### Matching a target Young's modulus within crystals of space group R3m

We search among 11 crystals of space group R3m for a crystal with a Young's modulus of 60.54 GPa, within 10.00 GPa. We calculate the Young's modulus for one candidate at a time with MACE-MPA-0 in MACE 0.3.16. We list the mean nearest-neighbour distance of all candidates, taken from earlier calculations, in the table below.

| candidate | mean nearest-neighbour distance (Å) |
|---|---|
| HfWCN | 2.200 |
| MgAl3GaCdO8 | 1.962 |
| GaIn4P5 | 2.528 |
| Hf4NiPt3Ge4 | 2.601 |
| AlGaBiSb | 2.713 |
| Hf3TiC3N | 2.252 |
| Ti7NbC4 | 2.108 |
| Al4GaBiAs4 | 2.494 |
| Si2Sn3 | 2.584 |
| MgAlGa3CdS8 | 2.455 |
| Al4NiCu2 | 2.582 |

The choice of candidates follows a trend seen in earlier results for crystals of space group R3m. In these, a larger mean nearest-neighbour distance usually comes with a lower Young's modulus.

For Al4NiCu2, the first candidate, the calculation gives 102.50 GPa. This is too high, so we turn to a crystal with a larger mean nearest-neighbour distance: AlGaBiSb, with a mean nearest-neighbour distance of 2.713 Å, gives 57.29 GPa. This crystal fulfils the criterion, which concludes the search.